Using VASP 6.6.1 and PBE+D3(BJ), we sought the strain along [001] under uniaxial stress at which the volume per atom of Bi4Te3Se2S (Pm) comes to 30.17 Å³, with a tolerance of 0.02 Å³. The possible settings are -3, -2, -1 and 0 %, and no others.

At -3 %, the starting value is 30.05 Å³.

So far the result is too low, and stretching a crystal usually gives it more volume. The search therefore moves to -2 %, with 30.18 Å³.

With 30.18 Å³ at -2 %, the target of 30.17 Å³ is met after two runs.